# Solving for the biaxial strain in the (001) plane at which Li2AlNiO4 (C2/m) reaches a target strain normal to the plane

We seek the biaxial strain in the (001) plane at which Li2AlNiO4 (C2/m) has a strain normal to the plane of 1.0 %, within 0.1 %. The calculations use PBEsol in VASP. The available settings are -1.5, -0.75, +0.75 and +1.5 %. No others can be used.

A run at +0.75 % comes first. It returns -0.4 %. The value so far is too low. We know that a crystal that is stretched in a plane usually gets thinner across it. The next setting is therefore -1.5 %. It gives 1.0 %. The result is close enough to 1.0 %. No further run is needed.